The search covers 15 crystals that contain cadmium, of which one with a shear modulus of 24.9 GPa, to within 0.8 GPa, is required. Each candidate is calculated individually with Stillinger-Weber in LAMMPS. For each candidate, the mean nearest-neighbour distance has been determined in earlier calculations. These values are collected below.

```
candidate           mean nearest-neighbour distance (Å)
Zn3CdTe3S (Pmm2)                                   2.54
Zn3CdTeSe2S (Cmm2)                                 2.46
Cd4SeS3 (P-43m)                                    2.54
Cd2Hg3Te4Se (Imm2)                                 2.74
Cd2HgS3 (Imm2)                                     2.53
Zn2Cd2HgSe3S2 (Cm)                                 2.47
Zn2CdS3 (I-4m2)                                    2.38
Zn3Cd4HgTe8 (C2)                                   2.70
ZnCd2HgTe4 (Pm)                                    2.72
Zn6CdHgSe8 (Cm)                                    2.47
Zn2Cd3Te3S2 (R3m)                                  2.56
Zn4CdTe2S3 (R3m)                                   2.43
CdHg3Te4 (P-43m)                                   2.80
ZnCd5Te3Se3 (Cm)                                   2.63
CdHg3TeS3 (P3m1)                                   2.56
```

Among crystals that contain cadmium, a larger mean nearest-neighbour distance has in earlier results mostly gone together with a lower shear modulus. The search draws on this tendency.

The first candidate is Zn2Cd2HgSe3S2, for which the shear modulus comes out as 31.6 GPa. Since the value exceeds the target, the next candidate should have a larger mean nearest-neighbour distance. The choice falls on Zn2Cd3Te3S2 (2.56 Å), which gives 24.0 GPa. This result is too low, so a crystal with a smaller mean nearest-neighbour distance is taken next: Zn3CdTe3S, with a mean nearest-neighbour distance of 2.54 Å. It gives 25.7 GPa. The calculation for Zn3CdTe3S gives 25.7 GPa, which meets the target after three runs.